Using LDA as run in CP2K, calculations are performed for CaSO4 (Cmcm) at several values of the biaxial strain in the (010) plane until its mean nearest-neighbour distance lies within 0.002 Å of 1.618 Å. For this question, the available settings are -4.5, -3, -1.5 and 0 %. Runs at any setting in between cannot be made.

The initial run is made at 0 % and gives 1.622 Å. Stretching a crystal usually moves its atoms apart, as is known from physics. With the current value too high, this fixes the side on which the next setting lies, and −3 % was therefore run. Its result was 1.604 Å. The target lies between the results at −3 % and 0 %, so the next run is made at −1.5 %, between the two. It gives 1.613 Å. Since the target of 1.618 Å falls between the results for −1.5 % and 0 %, and these are neighbouring settings, no setting in between is available to try. Neither result is within the tolerance, so the search stops here. The better of the two is 0 %, with 1.622 Å, and interpolating linearly gives about −0.7 % as the point where the target would be met.